## Locating a wanted mean nearest-neighbour distance among crystals of four elements

Which of the 14 crystals of four elements reaches a mean nearest-neighbour distance of 2.7688 Å, within 0.0300 Å, follows from calculations with MACE-MPA-0 in MACE 0.3.16, run for one candidate at a time. Each candidate comes with a known mean atomic mass, given below.

| candidate | structure | mean atomic mass (u) |
|---|---|---|
| YZrNO2 | Pmma | 45.23 |
| Ba2LaTi3O8 | P4/mmm | 48.94 |
| TaCrMoC3 | P3m1 | 60.82 |
| Mg3Cd2Se2S3 | R3m | 55.19 |
| KLaHf2O6 | Amm2 | 63.10 |
| GaInTeSe | P4_2/mcm | 97.78 |
| YHf2TaO8 | I-4 | 62.90 |
| MgCoAgSb | Pmn2_1 | 78.22 |
| Ba2AlOsS6 | Fm-3m | 68.42 |
| CuAgPdSn | F-43m | 99.14 |
| CaZrMoO6 | P312 | 35.92 |
| VBiSe2O2 | Cmmm | 74.98 |
| In4SbAs2P | Pm | 95.23 |
| ZnCu2PbSe4 | I-42m | 89.44 |

Earlier results for crystals of four elements show that those with a higher mean atomic mass mostly have a larger mean nearest-neighbour distance. This guides the choice of candidates. VBiSe2O2 comes first and gives 2.2768 Å. The value is too low, so GaInTeSe, with a higher mean atomic mass of 97.78 u, comes next and gives 2.7639 Å. This matches the target of 2.7688 Å, and the search ends after two runs.